Goal: find, among 9 crystals of space group I4/mmm, a crystal whose minimum direct gap is 0.88 eV give or take 0.06 eV. Method: PBE+D3, code: CP2K, one crystal per run. For every candidate we already know the mean atomic mass. It is listed below.

```
candidate  mean atomic mass (u)
BaCu2S2                    65.7
Ca5Te4O                    72.7
Sr4P2O                     61.2
Na2HgO2                    55.7
Ca5Se4O                    53.2
Bi2SO2                     96.4
Ca5S4O                     34.5
BaCu2Se2                   84.5
BaAg2Se2                  102.2
```

Among crystals of space group I4/mmm, a higher mean atomic mass mostly goes with a smaller minimum direct gap, according to earlier results. This tells us where to look first.

First up is Na2HgO2, with a result of 1.82 eV. Above target, so we go to Bi2SO2, whose mean atomic mass is higher at 96.4 u. Result: 1.48 eV. The result is above the target. We move to a higher mean atomic mass and pick BaAg2Se2 (102.2 u), which gives 0.85 eV. That is within the tolerance, so this is the crystal we were looking for.